**Finding the pressure that gives TiAl3CuPt (Amm2) a chosen lattice parameter c**

This search looks for the pressure that gives TiAl3CuPt (Amm2) a lattice parameter c of 12.13 Å ± 0.01 Å. The runs are made with PET-MAD-S 1.6 in UPET 0.3.1. Results can be obtained at 0, 1.5, 3 and 6 GPa only.

The search starts at 0 GPa. The result is 12.19 Å. So far the value is too high. It is known that pressure usually shortens the lattice parameters. This points to 1.5 GPa as the next setting. The result is 12.13 Å. This is within the tolerance. The search ends.